The task: find among 13 sheets that contain bismuth one whose energy above the bulk is 0.171 J/m², within 0.004 J/m². I worked through the candidates one at a time with SevenNet-l3i5+D3(BJ) in SevenNet. Earlier calculations already give the layer spacing of each candidate, and I have collected them in the table below.

\begin{tabular}{lrr}
\hline
candidate & form & layer spacing (Å) \\
\hline
GaBiCS & 3 layers & 7.6875 \\
Bi2SeS2 & 2 layers & 9.2344 \\
BiSbSe3 & 2 layers & 9.3522 \\
Bi2Te2S & 2 layers & 9.6565 \\
MnBi2Te4 & 2 layers & 13.5373 \\
Bi2Sb2Te5Se & 2 layers & 10.0312 \\
BiSb3Te4Se2 & 2 layers & 9.7370 \\
Bi2Se3 & 3 layers & 9.5273 \\
Bi5SbTe9 & 2 layers & 10.1346 \\
Bi2Sb2Te2SeS3 & 2 layers & 9.0680 \\
LiBiCl4 & 2 layers & 5.9292 \\
BiSb3Te3Se3 & 2 layers & 9.9109 \\
Bi2Sb2Se3S3 & 2 layers & 9.1055 \\
\hline
\end{tabular}

In earlier results for sheets that contain bismuth, a larger layer spacing is mostly paired with a higher energy above the bulk. I used that pattern to decide which candidate to try.

The first candidate is Bi2Sb2Te5Se, and its energy above the bulk comes out as 0.445 J/m². The value is too high, so the next candidate has a smaller layer spacing: LiBiCl4, at 5.9292 Å, giving 0.169 J/m². This crystal fits the target of 0.171 J/m², and I stopped there after two runs.